### Searching among crystals that contain gallium for a chosen effective hole mass

To find which of 8 crystals that contain gallium reaches an effective hole mass of 0.174 mₑ within 0.020 mₑ, candidates are calculated in turn with r2SCAN in GPAW 26.7.0.

Previous calculations supply the band gap of all candidates, as shown in the table below.

```
candidate         band gap (eV)
NaGaSe2 (I-42d)            2.39
GaAuS2 (I-42d)             0.33
GaAlP2 (P-4m2)             1.91
Cs3RbGa4S8 (C2)            3.70
GaP (wurtzite)             1.74
AlGa3SbAs3 (Cm)            0.85
AlGa2N3 (P6_3mc)           2.98
Al2Ga3InAs6 (Pm)           1.07
```

The search is guided by a trend seen in earlier results for crystals that contain gallium, where a larger band gap mostly comes with a larger effective hole mass.

The first calculation, for GaP, yields an effective hole mass of 0.275 mₑ.

Since the last result is too high, Al2Ga3InAs6 is chosen next for its smaller band gap of 1.07 eV. The calculation gives 0.166 mₑ.

This crystal meets the requirement, and the search is complete after two runs.